We seek the biaxial strain in the (110) plane at which Si (diamond) has a phonon-limited electron mobility at 300 K normal to the strained plane of 626 cm²/(V s). A deviation of 40 cm²/(V s) is accepted. The phonon-limited electron mobility at 300 K normal to the strained plane is calculated with PBEsol, using Quantum ESPRESSO. For the mobility, the bands were fitted to HSE06 in VASP, and the electron–phonon couplings come from a GGA in Quantum ESPRESSO. Only the settings 0, +1.2, +2.4 and +3.6 % can be computed. Values between them are not available.

The first setting is +1.2 %. It gives 1159 cm²/(V s). This is too high. One run does not show which way to go. A second run is therefore made at 0 %. It gives 1470 cm²/(V s). A straight line through the last two runs reaches the target at about +3.3 %. The nearest available setting is +3.6 %. It gives 617 cm²/(V s). This lies within the tolerance of the target, so the search ends.